The transverse strain of HfPt8Mo (P-1) depends on the strain along [001] under uniaxial stress, and the task is to find the setting at which it equals 0.43 % within 0.08 %. All calculations use PET-MAD-S 1.6 in UPET 0.3.1. For this question, the available settings are -2.4, -1.2, +1.2 and +2.4 %. Runs at any setting in between cannot be made.

Starting at -2.4 %, the calculation returns 0.84 %. So far the value is too high. Since a crystal that is stretched in one direction usually shrinks across it, the next setting should lie on the side that corrects this, and +1.2 % was chosen. It gave -0.34 %.

A linear estimate from the last two points puts the target at roughly -1.1 %. The next run is therefore made at -1.2 %, the nearest available setting, and gives 0.42 %. With this result the target of 0.43 % is met within the tolerance, and the search ends.